**Finding the share of Ta replaced by Zr that gives Ta2NbCN2 (Amm2) a chosen distance to the site's neighbours**

Calculations with PBEsol in VASP are used to find the share of Ta replaced by Zr at which the distance to the site's neighbours of Ta2NbCN2 (Amm2) comes to 2.2298 Å, within 0.0030 Å. Only the settings 0, 8.33, 12.5 and 25 % are available for runs.

The first run, at 0 %, gives 2.1687 Å. A result below the target from the first run, made at an extreme setting, leaves only one side of the range to explore. The search therefore moves to 8.33 %, where the value is 2.2220 Å. Moving on in the same direction, the next run at 12.5 % gives 2.2285 Å. The result lies within the tolerance, and the search stops here.

The runs described so far are gathered below, listed in the order in which they were performed.

```
share replaced (%)  mean distance to neighbours (Å)
0                                            2.1687
8.33                                         2.2220
12.5                                         2.2285
```